## Search over isotropic strain for a set shortest interatomic distance in ZrN (rock salt)

Calculations with r2SCAN, run in the unnamed code, are used to find the isotropic strain at which ZrN (rock salt) has a shortest interatomic distance of 2.31 Å to within 0.01 Å. No settings other than -5.87, 0, +0.53 and +3.86 % are available for calculation.

A first run at +3.86 % yields 2.38 Å.
With the result too high and given that stretching the lattice lengthens the bonds, the search moves to +0.53 %: 2.31 Å.
This is within the tolerance, so the search ends.